### The volume per atom of Sn2Sb2Te5 (R3m) as a function of biaxial strain in the (0001) plane

I looked for the biaxial strain in the (0001) plane at which Sn2Sb2Te5 (R3m) has a volume per atom of 31.980 Å³, allowing 0.050 Å³ either way, and used LDA in CP2K for every run. The settings are limited to -1, 0, +1 and +2 %, so any run has to use one of them.

I began with a run at 0 % and got 31.662 Å³. The value so far is too low. Since stretching a crystal usually gives it more volume, I moved to +1 %, which gave 31.974 Å³. Since this lies within the tolerance, no further runs were needed. The search took two runs in total.